**A crystal with the chosen mean nearest-neighbour distance among crystals that contain nitrogen**

I am looking for a crystal among 14 crystals that contain nitrogen whose mean nearest-neighbour distance is 2.0610 Å, within 0.0100 Å. Each candidate is calculated in turn with PBEsol in VASP 6.6.1.

Each candidate's mean atomic mass is already available and appears in the table below.

| candidate | mean atomic mass (u) |
|---|---|
| Ti3N2 (R-3m) | 34 |
| ZrNb4C2N3 (P-6m2) | 53 |
| Sc4N3F3 (C2) | 28 |
| Hf4VN5 (R-3m) | 83 |
| Ti2CN (R-3m) | 30 |
| Al3Ga3P2N4 (Cm) | 34 |
| Lu3N2 (R-3m) | 111 |
| YSc3In2N6 (Pmm2) | 45 |
| Ta2V2CrN5 (P3m1) | 59 |
| Sc3In2N5 (R-3m) | 43 |
| Cs4BrN (P-43m) | 104 |
| ZrHfNbN3 (Imm2) | 67 |
| Sc2AlInN4 (P-4m2) | 36 |
| MgTiN2 (I-42d) | 25 |

Earlier results for crystals that contain nitrogen show that those with a higher mean atomic mass mostly have a larger mean nearest-neighbour distance. This guides the choice of the next candidate. Starting with Ta2V2CrN5, the mean nearest-neighbour distance is 2.0884 Å. The result is above the target. I turn to a crystal with a lower mean atomic mass, ZrNb4C2N3 (53 u), which gives 2.2117 Å. ZrNb4C2N3 does not follow the rule of thumb: its result moved away from the target. So mean atomic mass is not the whole story. The search goes on. Since the value is too high, a lower mean atomic mass is needed. Ti3N2 has 34 u and gives 2.0686 Å. With this, the crystal that meets the target of 2.0610 Å is found, and the search ends.